At which biaxial strain in the (0001) plane does Mo6PbS8 (R-3) reach a volume per atom of 19.7 Å³, within 0.1 Å³? We answer that by running SevenNet-0 calculations in SevenNet. The runs are limited to -3, -1.5, 0, +1.5 and +3 %, with nothing in between.

We start at 0 % and get 19.2 Å³. The value so far is too low, and we know that stretching a crystal usually gives it more volume. That points us to +3 %, which gives 20.1 Å³. A linear estimate based on the last two runs says about +1.7 %. The nearest setting we have is +1.5 %, giving 19.7 Å³. That lands inside the tolerance around the target of 19.7 Å³, so we stop.